Target: a density of 5.660 g/cm³, within 0.200 g/cm³, among 12 crystals that contain selenium. Each candidate is calculated separately with WC in SIESTA.

Each candidate's mean atomic mass is already available. The list:

| candidate | mean atomic mass (u) |
|---|---|
| HfSe2 (Pca2_1) | 112.14 |
| Mg5Se4S (I-4m2) | 46.95 |
| MgCu2SeS2 (I-4m2) | 49.08 |
| ZnHg3Se4 (P3m1) | 122.88 |
| ZnCdTeSe (R3m) | 96.09 |
| MgHg2Se2S (P3m1) | 102.58 |
| Hg3Te2Se (C222) | 155.99 |
| ZnBe3Se4 (P3m1) | 51.04 |
| In2AgAsSe2 (I-4m2) | 95.06 |
| Pb3TeSe2 (Immm) | 151.19 |
| CuSbSeO (R3m) | 70.07 |
| Cd2SeS (Cm) | 83.96 |

Earlier results for crystals that contain selenium show that those with a higher mean atomic mass mostly have a higher density as well. That guides which candidate to try. I started with Pb3TeSe2, which gives a density of 8.184 g/cm³. That's too high, so next is a crystal with a lower mean atomic mass: ZnCdTeSe, at 96.09 u. It gives 5.598 g/cm³. This result fits, so this crystal is the answer and the search ends.